**Screening crystals that contain lutetium by volume per atom: a guide for beginners**

Here we search among 16 crystals that contain lutetium for a crystal with a volume per atom of 11.092 Å³, give or take 0.600 Å³. Each candidate is calculated separately with PBEsol in VASP.

The following table lists the candidates together with their mean atomic mass, which is already known.

\begin{tabular}{lr}
\hline
candidate & mean atomic mass (u) \\
\hline
LuHO2 (Pmn2\_1) & 52 \\
LaLu3Y2O9 (Cm) & 66 \\
LuMg (WC type) & 100 \\
LuMnCoSi2 (I-4m2) & 69 \\
CsLuScAsC (P4\_2mc) & 88 \\
Lu2YAlO6 (R32) & 56 \\
LuScV2O8 (I-4m2) & 37 \\
Lu2YScO6 (R32) & 58 \\
LuYO3 (P6\_3/mmc) & 62 \\
LuAuSn (P6\_3mc) & 164 \\
LuCdCuAs2 (P3m1) & 100 \\
LuAl2InO6 (Cm) & 44 \\
LiLuF4 (P2/c) & 43 \\
LuInN2 (I4\_1/amd) & 79 \\
LaLuYScO6 (R3) & 54 \\
Lu2MgGa (Heusler) & 111 \\
\hline
\end{tabular}

A helpful pattern comes from earlier results for crystals that contain lutetium: when the mean atomic mass is higher, the volume per atom is mostly larger too. We use this to decide where to look. To get started, we calculate CsLuScAsC and obtain 30.255 Å³. Since the result is too high, the next candidate should have a lower mean atomic mass. LiLuF4, at 43 u, gives 11.312 Å³. With this result we have found the crystal we were after, and no further calculations are needed. In total, the search for 11.092 Å³ took two runs.